**Al2O3 (R-3c): the biaxial strain in the (0001) plane needed for a wanted density**

Question: what biaxial strain in the (0001) plane gives Al2O3 (R-3c) a density of 3.925 g/cm³, within 0.010 g/cm³? The runs below use PBE as implemented in Quantum ESPRESSO 7.5. Available settings: -3.6, -2.4, -1.2 and 0 %. Calculations at other settings are not possible.

The first run, at 0 %, gives 3.846 g/cm³.

My current result is too low, and stretching a crystal usually lowers its density. I therefore chose -2.4 % and obtained 3.991 g/cm³.

A linear estimate from the two latest runs gives about -1.3 %. The closest setting I can use is -1.2 %. It gives 3.918 g/cm³.

It matches the target of 3.925 g/cm³ within the tolerance. Search complete.